# Looking through crystals of space group C2/m for the right effective hole mass

The question was which of 11 crystals of space group C2/m has an effective hole mass of 0.562 mₑ, within 0.100 mₑ. I calculated the effective hole mass one candidate at a time with PBE in CP2K. These calculations start from structures that had already been relaxed with PBEsol. For each candidate, the band gap is known from previous calculations:

| candidate | band gap (eV) |
|---|---|
| Sc2GaBiN4 | 1.09 |
| Ca2TiPtO6 | 1.19 |
| LaY5Ta2O14 | 3.57 |
| ZrHfSi2Ge4O16 | 1.68 |
| KY2AgO4 | 2.13 |
| Nb2O5 | 2.16 |
| YGaInN3 | 0.66 |
| Sc4GaN5 | 0.42 |
| Al2Ga2GeO8 | 3.00 |
| SnSiO4 | 2.11 |
| YGaO3 | 2.94 |

Earlier results for crystals of space group C2/m show that those with a larger band gap mostly have a larger effective hole mass as well, so I used that to guide the choice. LaY5Ta2O14 came first and gave 1.962 mₑ. With the result too high, KY2AgO4 came next because of its smaller band gap (2.13 eV). It gave 1.740 mₑ. Too high, so I picked Sc2GaBiN4, whose band gap of 1.09 eV is smaller. Its result was 0.499 mₑ. That puts it within the tolerance, so I stopped the search with this crystal.